Here the aim is to find, among 16 crystals of space group P3m1, one with a minimum optical phonon frequency of 28.5 cm⁻¹, within 3.0 cm⁻¹. The calculations use r2SCAN in the unnamed code and cover one candidate at a time.

The following table collects known values. It lists the volume per atom of each candidate, as found in earlier calculations.

```
candidate	volume per atom (Å³)
MgZn3Se4	23.60
AlCuIr	13.51
MgCdSeS	25.78
AlGa2As2P	21.97
Al2Ga4P3N3	15.20
Cd2HgTe3	35.33
AlIn3As4	27.02
GaB2As3	16.54
GaInB2N4	9.50
HfTi3Al2C2	14.56
Cd3TeS2	28.43
NiCuRu2	12.52
Al2CuAg	15.08
TiVCN	9.24
Ta3WC2	13.44
Si7PbC8	11.20
```

Earlier results for crystals of space group P3m1 show that those with a larger volume per atom mostly have a lower minimum optical phonon frequency. This guides the choice.

The first calculation is for HfTi3Al2C2. Its minimum optical phonon frequency is 81.9 cm⁻¹.

Since this is too high, AlGa2As2P is chosen next. Its volume per atom, 21.97 Å³, is larger. It gives 60.8 cm⁻¹.

By a linear estimate, the target needs a volume per atom of about 33.31 Å³. Among the remaining crystals, Cd2HgTe3 is closest (35.33 Å³). It gives 20.9 cm⁻¹.

This is too low. So the next candidate should have a smaller volume per atom. It is Cd3TeS2, with a volume per atom of 28.43 Å³. It gives 28.1 cm⁻¹.

This is the crystal that was looked for. The search ends here.